Finding the strain along [100] under uniaxial stress at which Al4GaInN6 (Cm) has a given volume per atom

The task is to find the strain along [100] under uniaxial stress at which Al4GaInN6 (Cm) has a volume per atom of 11.269 Å³. A deviation of 0.008 Å³ is allowed. Each run is a calculation with PET-MAD-S 1.6, done in UPET 0.3.1. A calculation is possible at -2.25, -1.5, -0.75 and 0 %, but at no other setting.

At 0 %, the first calculation gives 11.382 Å³.

We have a value that is too high. It is known that stretching a crystal usually gives it more volume. This points to -0.75 % as the next setting. That run gives 11.339 Å³.

By a linear estimate, the target is reached at about -1.97 %. We take -2.25 %, the nearest setting. The run gives 11.254 Å³.

The results at -2.25 % and -0.75 % lie on either side of the target. We try -1.5 %, which lies between them. The result is 11.296 Å³.

No setting meets the tolerance. The target 11.269 Å³ falls between the results for -2.25 % and -1.5 %, which are neighbouring settings. The closer of the two is -2.25 %. It gives 11.254 Å³. A linear estimate puts the target at about -1.98 %.

The table below lists all runs described above, in the order in which they were made.

```
strain (%)  volume per atom (Å³)
0                         11.382
-0.75                     11.339
-2.25                     11.254
-1.5                      11.296
```